Among 10 crystals that contain mercury, one with a minimum direct gap of 0.30 eV, within 0.05 eV, is sought. Calculations with LDA in SIESTA are run one candidate at a time. The structures used here were relaxed with PBE before these calculations were made.

All candidates have a known mean atomic mass. The table gives these values.

```
candidate   structure  mean atomic mass (u)
HgTe           P3_221                164.09
In2HgS4         P-42m                 79.78
Zn3HgS4          P3m1                 65.62
HgSnPb4Se6      P-3m1                135.16
Ga2HgS4         P-42m                 66.90
Ba2ZnHgO4          P2                 75.58
Al2HgS4         P-42m                 54.68
HgSnPb4Te6      P-3m1                159.47
HgSnPb4S6       P-3m1                111.70
MgCd3HgTe5       Imm2                120.01
```

For crystals that contain mercury, earlier results link the mean atomic mass and the minimum direct gap. A higher mean atomic mass mostly means a smaller minimum direct gap. The choice of candidates follows this rule.

Ga2HgS4 is the first candidate. It gives 1.18 eV. The result is above the target. The next choice is HgSnPb4Se6, with a higher mean atomic mass of 135.16 u. It gives 0.32 eV. This matches the target of 0.30 eV. The search stops with this crystal.